# Screening crystals of space group Imm2 by bulk modulus

Here we search 14 crystals of space group Imm2 for a bulk modulus of 44.06 GPa, to within 1.00 GPa. Each candidate is calculated in turn with Stillinger-Weber, using LAMMPS 22 Jul 2025.

Here is the volume per atom for each candidate, taken from earlier calculations.

| candidate | volume per atom (Å³) |
|---|---|
| Cd3TeSeS | 28.638 |
| Zn3TeSe2 | 24.741 |
| Zn4HgTeSe4 | 24.958 |
| Cd5Te2Se2S | 29.466 |
| CdHg2Se3 | 27.992 |
| ZnCd2Se3 | 25.942 |
| CdHg2Te3 | 33.792 |
| Zn3Te2Se | 26.443 |
| Zn3Hg2SeS4 | 22.402 |
| Cd5Te4Se | 32.639 |
| Zn7Te2Se2S3 | 23.233 |
| Zn3Cd2Te4Se | 29.298 |
| CdHg2S3 | 25.030 |
| Zn4CdTe4Se | 28.217 |

For crystals of space group Imm2, earlier data suggest the volume per atom and the bulk modulus mostly move in opposite directions: a larger volume per atom usually means a lower bulk modulus. This steers the search.

First up is Cd5Te2Se2S, which gives 48.95 GPa.

Too high, so the next pick has a larger volume per atom. That is Cd5Te4Se, at 32.639 Å³, and it comes out at 44.44 GPa.

This crystal meets the target, so the search is done.